GeSn (Amm2): adjusting strain along [100] under uniaxial stress to reach a given volume per atom

For GeSn (Amm2) I look for the strain along [100] under uniaxial stress that brings the volume per atom to 22.54 Å³ within 0.01 Å³. The runs are PBEsol calculations done in GPAW. Only the settings -1.5, -1, -0.5 and 0 % are open to calculation.

Beginning with 0 %, I get 22.60 Å³.

With the value too high at this point, I use the fact that stretching a crystal usually gives it more volume. Accordingly I run −0.5 % next, which gives 22.54 Å³.

This meets the target of 22.54 Å³ within the tolerance, so no further run is needed.